## Finding the strain along [0001] under uniaxial stress at which Ga2AsP (P3m1) has a desired minimum direct gap

This study addressed the strain along [0001] under uniaxial stress required for a minimum direct gap of 0.58 eV in Ga2AsP (P3m1), within 0.01 eV. The minimum direct gap was calculated with PBEsol using CP2K 2026.2. All calculations used structures previously relaxed with LDA. Only the settings -0.8, 0, +0.8 and +1.6 % were available for the calculations.

The first run, at 0 %, gave 0.64 eV. The value so far was too high, so a second calculation was performed at +1.6 % to determine the direction. This gave 0.75 eV. A linear estimate based on the last two runs gave about -0.87 %, and the next calculation was made at the nearest setting, -0.8 %. It gave 0.58 eV. This met the target of 0.58 eV within the tolerance, completing the search after three runs.